**Screening films with (0001) faces for a set value of ionisation energy**

Candidates from a set of 12 films with (0001) faces are calculated in turn, with PBE in VASP 6.6.1, until one has an ionisation energy within 0.1 eV of 5.0 eV. Earlier calculations provide the following band gap for the candidates.

```
candidate       crystal structure                    film  band gap (eV)
Si(0001)                 P6_3/mmc        12.7 Å, H-capped           0.75
GdCl3(0001)                P6_3/m                   6.1 Å           1.28
TiNiO3(0001)                  R-3                   9.2 Å           0.50
YAl2GaO6(0001)                  –   9 Å, Y at the surface           1.14
GdH3O3(0001)               P6_3/m                   5.4 Å           3.02
MgO(0001)                P6_3/mmc                   6.3 Å           3.27
Sn(0001)                 P6_3/mmc         3.9 Å, H-capped           0.49
Ga2O3(0001)                  R-3c                   6.8 Å           2.84
LaCl3(0001)                     –  9 Å, Cl at the surface           3.65
TiGe(0001)               P6_3/mmc                   7.6 Å           0.18
Al2O3(0001)                  R-3c                   8.8 Å           4.68
TiZnO3(0001)                  R-3                   9.4 Å           3.13
```

Previous results for films with (0001) faces relate the two properties. Those with a larger band gap mostly have a higher ionisation energy, and this directs the choice. GdH3O3(0001) is calculated first and gives an ionisation energy of 5.4 eV. The value lies above the target. Next comes GdCl3(0001), which has a smaller band gap, namely 1.28 eV, and gives 7.1 eV. The result for GdCl3(0001) moved away from the target, against the rule of thumb. The band gap is evidently not all that counts. The search continues. To bring the value down, a candidate with a smaller band gap is taken: TiGe(0001), at 0.18 eV. The result is 4.6 eV. A linear estimate places the target at a band gap of about 0.36 eV. Among those not yet calculated, Sn(0001) comes closest with 0.49 eV. It yields 5.0 eV. The search is complete. This crystal is the one that was looked for.